To find the strain along [110] under uniaxial stress for which the density of CrGa2Fe (P4/mmm) equals 7.58 g/cm³ within 0.01 g/cm³, we run a series of MACE-MPA-0 calculations in MACE. The calculations are limited to a fixed set of settings, namely 0, +0.8, +1.6 and +2.4 %.

A first calculation at 0 % yields 7.62 g/cm³. It is well established that stretching a crystal usually lowers its density. With the current value too high, the sensible next choice is +1.6 %, and it yields 7.54 g/cm³.

A linear estimate from the last two results puts the target near +0.80 %. We therefore run at +0.8 %, the closest available setting, and obtain 7.58 g/cm³. The result falls within the tolerance, which completes the search in three runs.